This page records a search among 8 films that contain nickel for a net spin moment per atom of 0.17 μB, within 0.04 μB. Each candidate is calculated in turn with BLYP in SIESTA 5.4.2.

For reference, mean nearest-neighbour distance is listed below for all candidates, taken from calculations made earlier.

| candidate | film | mean nearest-neighbour distance (Å) |
|---|---|---|
| ZnNi2Pt(110) | 8 Å, Pt at the surface | 2.5251 |
| FeCoNi(0001) | 12 Å, Fe at the surface | 2.4521 |
| Ni2Au3(111) | 12 Å, Ni at the surface | 2.7549 |
| MnZnNi2(110) | 8 Å, Mn at the surface | 2.5148 |
| FeNiCu3(001) | 11 Å, Fe at the surface | 2.4802 |
| CoNi2(0001) | 12 Å, Ni at the surface | 2.4521 |
| CoNiCu(0001) | 12 Å, Cu at the surface | 2.4521 |
| CoNiPt(0001) | 12 Å, Pt at the surface | 2.4521 |

For films that contain nickel, earlier results indicate that the net spin moment per atom is mostly smaller when the mean nearest-neighbour distance is larger. This trend was applied when selecting candidates. The first candidate is MnZnNi2(110), for which 1.14 μB is obtained. Too high a value is found, so the search moves to a larger mean nearest-neighbour distance. For Ni2Au3(111), with 2.7549 Å, 0.20 μB is obtained. The search is complete at this point. The crystal sought is this one, found after two runs.